# The pressure at which CsCaF3 (cubic perovskite) reaches a target volume per atom

The question here is which pressure gives CsCaF3 (cubic perovskite) a volume per atom of 17.1 Å³, to within 0.1 Å³. Calculations with WC, run in Quantum ESPRESSO, are used to answer it. Within this protocol, a run can be made at each of 0, 2, 4 and 6 GPa, and at no setting outside this list.

The first run, at 0 GPa, gives 18.2 Å³. So far the result is too high. It is known that pressure lowers the volume per atom. The search therefore continues with 2 GPa, and the calculation returns 17.5 Å³. The last two runs, joined by a straight line, point to roughly 3.1 GPa. The closest setting that can be used is 4 GPa, and it yields 17.0 Å³. The deviation from the target is now within the tolerance. The search therefore ends after three runs.